Which of these 12 crystals that contain yttrium has a bulk modulus of 47.2 GPa, within 5.0 GPa? The bulk modulus is calculated with PET-OMat-S in UPET 0.3.1, one candidate at a time.

The formation energy of each candidate comes from earlier calculations and is collected in the following table.

| candidate | structure | formation energy (eV/atom) |
|---|---|---|
| YMn2Sb2 | P-3m1 | −0.2580 |
| LiY3Cd2Pd2 | R-3m | −0.3158 |
| Y2ScN3 | Immm | −1.7987 |
| YSc2Al2N5 | R-3m | −1.5137 |
| Y2Sc3N5 | C2/m | −1.8459 |
| ErYInCd | F-43m | −0.4308 |
| LaYRh6Sn4 | P6/mmm | −0.6047 |
| Y2Re4GeSnC2 | Amm2 | −0.1537 |
| Y5Ga2N7 | R3m | −1.1168 |
| Y2Sc2InN5 | R3m | −1.4111 |
| YScN2 | I4_1/amd | −1.8178 |
| YScAlN3 | C2/c | −1.4725 |

As a guide, earlier results show that crystals that contain yttrium with a higher formation energy mostly have a lower bulk modulus.

Starting with Y2Sc2InN5, the calculation gives 166.6 GPa.

Too high. Moving to a higher formation energy, the next choice is YMn2Sb2 (−0.2580 eV/atom), which yields 48.6 GPa.

That matches 47.2 GPa within the tolerance, so this crystal is the one sought, found after two runs.